Which of 14 crystals that contain indium has a Debye temperature of 148.6 K, within 10.0 K? The Debye temperature is calculated with PBE+D4 in CP2K 2026.2 for one candidate at a time.

The candidates and their known mean atomic mass are listed in the table below.

```
candidate           mean atomic mass (u)
InP (zinc blende)                   72.9
InBi (Pmmn)                        161.9
In3AsP2 (I-4m2)                     80.2
InP (wurtzite)                      72.9
GaInN2 (P3m1)                       53.1
InN (rock salt)                     64.4
In3SbAsP (Cm)                       95.4
InN (zinc blende)                   64.4
In4SbAsP2 (P-4m2)                   89.7
InAs (Immm)                         94.9
InP (rock salt)                     72.9
Al3InSb2As2 (Amm2)                  73.6
In2PN (Pmc2_1)                      68.7
InBPN (P3m1)                        42.7
```

Within crystals that contain indium, earlier results link a higher mean atomic mass to a smaller value of Debye temperature in most cases. The candidates are chosen accordingly.

The calculation for InN (zinc blende), taken first, yields 365.3 K. This result is too high, so the next candidate has a higher mean atomic mass: In3SbAsP, with 95.4 u. It gives 230.8 K. Because the result is too high, InBi is calculated next. Its mean atomic mass of 161.9 u is higher, and it yields 154.2 K. This crystal matches the target 148.6 K, so the search stops here after three runs.